## Finding the biaxial strain in the (110) plane that gives BaFe2As2 (I4/mmm) a chosen volume per atom

What biaxial strain in the (110) plane brings the volume per atom of BaFe2As2 (I4/mmm) to 19.44 Å³? We accept anything within 0.02 Å³ and find it with MACE-MPA-0 calculations in MACE 0.3.16. Keep in mind that runs are possible only at -2.25, -1.5, -0.75 and 0 %, and at no other setting.

The first run is at 0 %, and it gives 19.57 Å³.

Here the physics tells us where to go: stretching a crystal usually gives it more volume. Our value is too high, so we step to -1.5 % and get 19.30 Å³.

If we draw a straight line through the last two points, it hits the target near -0.72 %. So we run at -0.75 %, the closest available setting, and get 19.43 Å³.

Close enough, so no further runs are needed.

To keep track, this is the full list of runs, in the order they were done.

\begin{tabular}{lr}
\hline
strain (\%) & volume per atom (Å³) \\
\hline
0 & 19.57 \\
-1.5 & 19.30 \\
-0.75 & 19.43 \\
\hline
\end{tabular}